The target is a mean nearest-neighbour distance of 2.4482 Å, within 0.0300 Å. There are 11 crystals that contain silicon to choose from. Candidates are calculated one by one, using r2SCAN in the unnamed plane-wave code. For each candidate, the mean atomic mass is known in advance. It is shown below.

```
candidate    structure  mean atomic mass (u)
CoNi2Si6          Immm                  38.3
NiPt3Si4Ge4     P4/mmm                  87.2
MgBeSi2As4         I-4                  48.6
Si3GeSn2            Cm                  65.7
Zr3HfSi8            Cm                  56.4
TiSi3O8           C2/m                  21.7
LaNi2Si2        I4/mmm                  62.5
Si3GeSn            R3m                  55.1
Ba2SiO4         I4/mmm                  52.4
MgSiN2           I-42d                  20.1
SiGe6Sn5          P31m                  88.1
```

Among crystals that contain silicon, a higher mean atomic mass mostly goes with a larger mean nearest-neighbour distance. Earlier results show this. We use it to pick the next candidate.

The first candidate is NiPt3Si4Ge4. Its mean nearest-neighbour distance comes out at 2.4872 Å. This lies above the target. A lower mean atomic mass should help. Si3GeSn2 is taken next, with a mean atomic mass of 65.7 u. The result is 2.4504 Å. That is close enough to 2.4482 Å. So this crystal is the answer. It took two runs.